Which of the films that contain arsenic reaches the wanted electron affinity

We search 13 films that contain arsenic for an electron affinity of 3.2 eV within 0.1 eV, running PW91 in SIESTA for one candidate after another. Before these calculations, all structures had been relaxed with PBEsol.

Earlier calculations give the following values of band gap for the candidates.

| candidate | crystal structure | film | band gap (eV) |
|---|---|---|---|
| Ga2In2As3P(010) | Cm | 6.2 Å | 0.385 |
| Si4AsN3O2(110) | – | 9 Å, As at the surface | 0.872 |
| Al2GaAs3(100) | Imm2 | 8.0 Å | 1.137 |
| GaIn2SbAs2(11-20) | P3m1 | 6.5 Å | 0.343 |
| Al2GaIn2As5(010) | Cm | 4.1 Å | 1.772 |
| VZn2BAs4(100) | I-4 | 5.3 Å | 0.292 |
| AlGa2AsP2(11-20) | P3m1 | 7.8 Å | 1.180 |
| ZnSnSbAs(11-20) | R3m | 8.5 Å | 0.295 |
| Ga2AsN(11-20) | P3m1 | 3.6 Å | 2.064 |
| GaAs(110) | zinc blende | 14.1 Å | 0.869 |
| InAs(110) | zinc blende | 6.5 Å | 0.459 |
| LiAsSe2(010) | Cc | 13.5 Å | 0.668 |
| Ga3SbAs2(100) | C2 | 12.4 Å | 0.768 |

In earlier results for films that contain arsenic, the electron affinity is mostly smaller where the band gap is larger. The search relies on this within these crystals.

The search begins with LiAsSe2(010), whose electron affinity is 4.5 eV.

The result is above the target. We move to a larger band gap and try Al2GaIn2As5(010) (1.772 eV), which gives 3.5 eV.

Since the value is too high, we choose Ga2AsN(11-20), whose band gap is larger at 2.064 eV. The result is 3.2 eV.

This crystal matches the target of 3.2 eV, and the search ends after three runs.